# Finding a target minimum direct gap among crystals of three elements

Which of 8 crystals of three elements has a minimum direct gap of 3.25 eV, within 0.10 eV? To find out, the minimum direct gap is calculated with WC in FLEUR for one candidate at a time. Before these calculations, the structures were relaxed with a different method, HSE06.

The mean atomic mass of each candidate is already known and is listed in the table below.

| candidate | structure | mean atomic mass (u) |
|---|---|---|
| GaCuTe2 | I-42d | 97.12 |
| GaBN2 | R3m | 27.14 |
| BaSrO2 | P4/mmm | 64.24 |
| MgGeP2 | I-42d | 39.72 |
| LaAlO3 | R-3c | 42.78 |
| MgSiO3 | Cmcm | 20.08 |
| AlCuO2 | P6_3/mmc | 30.63 |
| SnPbO3 | I4/mcm | 74.78 |

The search is guided by a trend seen in earlier results for crystals of three elements, namely that those with a higher mean atomic mass mostly have a smaller minimum direct gap. The first candidate is GaCuTe2. Its minimum direct gap is 0.24 eV. To raise the value, the next candidate is LaAlO3, with a lower mean atomic mass, namely 42.78 u. Its result is 3.96 eV. We are above the target, so a crystal with a higher mean atomic mass comes next. For BaSrO2, with 64.24 u, the value is 2.14 eV. At this point the search has come up empty. Read through the rule that steered the search, the results so far suggest that the crystal we want should have a mean atomic mass between 42.78 u and 64.24 u. None of the candidates we have not yet tried has a value in that window. Of all the crystals computed, LaAlO3 came closest, at 3.96 eV.